**Screening of crystals of three elements for a target minimum direct gap**

This section describes a search among 15 crystals of three elements for a minimum direct gap of 2.1 eV (tolerance 0.1 eV). Candidates were calculated sequentially with PBEsol in GPAW with local orbitals. All calculations used structures that had been relaxed beforehand with r2SCAN. The table below lists the candidates together with their mean atomic mass, which is known in advance.

```
candidate         mean atomic mass (u)
BaGeF6 (R-3m)                     40.5
Li2HCl (R-3m)                     12.6
ZnPbS2 (P3m1)                     84.2
Ga2TeS2 (I4_1md)                  66.2
Zn2BeS3 (P3m1)                    39.3
BeSiN2 (I-42d)                    16.3
Be4Te3Se (P-4m2)                  62.2
TlPbBr3 (I4/mcm)                 130.3
NaBeP (P6_3/mmc)                  21.0
SiGe3O8 (C2/m)                    31.2
AlAsS4 (I-4)                      38.4
Pb8TeSe7 (C2/m)                  146.1
Ga2TeSe2 (P1)                     85.0
CdGeP2 (I-42d)                    61.7
In2Ge2O7 (C2/m)                   44.3
```

Previous results for crystals of three elements show a general tendency for the minimum direct gap to be smaller when the mean atomic mass is higher, and candidates were chosen with this in mind.

We began with ZnPbS2, obtaining a minimum direct gap of 1.6 eV.

Since the result is too low, a candidate with a lower mean atomic mass was selected, namely Ga2TeS2 (66.2 u), which gives 2.2 eV.

This crystal meets the requirement, and no further candidates were examined.